PBE calculations in Quantum ESPRESSO 7.5 are used to find at which thickness of a film with (11-20) faces the electron affinity of B2PN (P3m1) equals 5.219 eV, within 0.070 eV. The accessible settings are limited to 4.3, 5.8, 7.2 and 8.7 Å, and no intermediate values can be run.

Starting at 7.2 Å, the result is 3.894 eV.
Too low so far. With only one run the direction is unknown, so 5.8 Å is tried next and gives 4.404 eV.
Since the last step was too small, the next run goes further, to 4.3 Å, and gives 5.216 eV.
That result lies within the tolerance, so the search stops here after three runs.